Using UPET with PET-OMat-S, we look for the thickness of a film with (10-10) faces at which the mean nearest-neighbour distance of NiMoP2 (P6_3/mmc) comes to 2.3158 Å, to within 0.0010 Å. Runs are possible only at 5.8, 8.7, 11.6 and 14.5 Å.

With 8.7 Å as the starting point, the value is 2.3089 Å.

Since the value is too low and a single run cannot tell the direction, 11.6 Å is tried next, giving 2.3155 Å.

The target of 2.3158 Å is met within the tolerance, and the search is complete after two runs.